Among 10 crystals of space group P6/mmm, I look for one whose elastic constant C11 is 255.14 GPa within 20.00 GPa. Each candidate gets its own SevenNet-0 calculation in SevenNet. From earlier calculations I already have the formation energy for every candidate:

| candidate | formation energy (eV/atom) |
|---|---|
| ThNi2H2 | -0.417 |
| YbPd5 | -0.436 |
| Pb2Bi | 0.041 |
| YPt6B2 | -0.650 |
| SrLaCu10 | -0.125 |
| Mn3ZnGe2 | -0.029 |
| MoB2 | -0.368 |
| SrScCu10 | -0.094 |
| NaAlPt3 | -0.625 |
| TiB2 | -1.096 |

The choice follows what earlier results show for crystals of space group P6/mmm, namely that the elastic constant C11 tends to fall as the formation energy rises.

The search begins with Pb2Bi. Its elastic constant C11 is 46.58 GPa.

The result is below the target. Next is YbPd5, with a lower formation energy of -0.436 eV/atom, which gives 168.35 GPa.

A straight line through the last two results puts the target at a formation energy of about -0.776 eV/atom. Of the candidates left, YPt6B2 comes nearest, with -0.650 eV/atom, and it gives 249.41 GPa.

This is the crystal I was looking for, so the search ends here.